## Dependence of the strain normal to the plane of Ti2N (I4_1/amd) on biaxial strain in the (001) plane

Calculations with PBE, performed in VASP 6.6.1, were used to establish at which biaxial strain in the (001) plane the strain normal to the plane of Ti2N (I4_1/amd) came to 1.9 % within a tolerance of 0.2 %. Runs were possible only at the following settings: -3, -1.5, +1.5 and +3 %.

A first calculation was carried out at +3 % and gave -1.9 %. The current value was too low, and because a crystal that is stretched in a plane usually gets thinner across it, the search turned to the side this implied. At -1.5 % the result was 0.9 %.

Drawing a straight line through the two most recent results gave an estimate of about -3.1 %. At -3 %, the nearest setting available, the value was 1.8 %. The value was within the tolerance, so the search concluded after three runs.